For NiPt2IrSi4 (Pm), we look for the biaxial strain in the (100) plane at which the density comes to 10.884 g/cm³ within 0.040 g/cm³. All runs use PBEsol and are done in VASP. Runs can be done at -3, -1.5, 0, +1.5 and +3 %, but not at any setting in between or beyond.

The first run, at 0 %, gives 11.187 g/cm³.

The current result is too high. Given that stretching a crystal usually lowers its density, the setting +1.5 % is the sensible next step, and it yields 10.974 g/cm³.

The last step went the right way but not far enough, so the next run is at +3 %, further on. It gives 10.774 g/cm³.

We stop here without a hit. The results for +1.5 % and +3 % bracket 10.884 g/cm³, and no setting lies between these two. Neither is within the tolerance. The closer one is +1.5 %, giving 10.974 g/cm³, and a straight-line estimate puts the target at about +2.2 %.